## Searching crystals of three elements for a target band gap

Target: a band gap of 2.28 eV ± 0.09 eV, sought among 8 crystals of three elements. Each candidate is a separate LDA calculation in GPAW 26.7.0. Geometry relaxation was done separately with PBEsol, and the resulting structures were used as they stood.

Each candidate's mean atomic mass, known in advance, is as follows.

```json
[
  {"candidate": "Ta3SbO10 (P4mm)", "mean atomic mass (u)": 58.90},
  {"candidate": "ZrPtSi2 (Pmn2_1)", "mean atomic mass (u)": 85.62},
  {"candidate": "SiGeS4 (I-4)", "mean atomic mass (u)": 38.16},
  {"candidate": "ZrHfN2 (P4/mmm)", "mean atomic mass (u)": 74.43},
  {"candidate": "Ge2Sn3C (I-4m2)", "mean atomic mass (u)": 85.57},
  {"candidate": "Co2PtRh (P2/m)", "mean atomic mass (u)": 103.96},
  {"candidate": "RbNaO (P4/nmm)", "mean atomic mass (u)": 41.49},
  {"candidate": "LiAlO2 (P4_12_12)", "mean atomic mass (u)": 16.48}
]
```

The choice was guided by earlier results for crystals of three elements: where the mean atomic mass is higher, the band gap is mostly smaller.

First candidate: Co2PtRh, 0.00 eV.

To bring the value up, a candidate with a lower mean atomic mass is needed. ZrHfN2, whose mean atomic mass is 74.43 u, gives 0.00 eV.

The value is below the target, so SiGeS4 is chosen for its lower mean atomic mass of 38.16 u. Its result is 2.16 eV.

As the result falls short of the target, the next candidate has a lower mean atomic mass. LiAlO2 (16.48 u) yields 4.63 eV.

The search was closed at this point. Its rule, together with the values found so far, narrows the mean atomic mass of the crystal sought to between 16.48 u and 38.16 u. None of the candidates still untried lies within that range, and the closest result remains SiGeS4's, at 2.16 eV.